### Finding the biaxial strain in the (001) plane that gives WMoO6 (P4/n) the wanted band gap

We're searching for the biaxial strain in the (001) plane that gives WMoO6 (P4/n) a band gap of 0.44 eV, plus or minus 0.02 eV, by running PBE in Quantum ESPRESSO at several settings. The set of possible runs is limited to 0, +0.5, +1 and +1.5 %.

At 0 %, the first calculation comes out at 0.55 eV. So the opening run was at the edge of the range, and it gave too high a value. There is no room to go further out, which means every remaining candidate is on one side. We take +1 % next and get 0.28 eV. A linear estimate from the last two points puts the target near +0.41 %. So we go to +0.5 %, the closest available setting, and get 0.43 eV. This result is within the tolerance, which ends the search.